GaAlAs2 (P-4m2) and biaxial strain in the (001) plane: a step-by-step search for a wanted volume per atom

This search asks which biaxial strain in the (001) plane gives GaAlAs2 (P-4m2) a volume per atom of 23.30 Å³, with a tolerance of 0.05 Å³. The answer comes from a series of calculations with SCAN in GPAW. Only -2, -1, 0, +1 and +2 % are available as settings for the runs, and any answer must be chosen from among them.

A first run at 0 % gives us 22.84 Å³. Since the result so far is too low and since stretching a crystal usually gives it more volume, the sensible next step is +1 %. Running it gives 23.08 Å³. If we draw a straight line through the two most recent results, it meets the target near +1.9 %. We therefore run at +2 %, the closest available setting, and get 23.31 Å³. That result is close enough to the target, 23.30 Å³, and the search ends after three runs.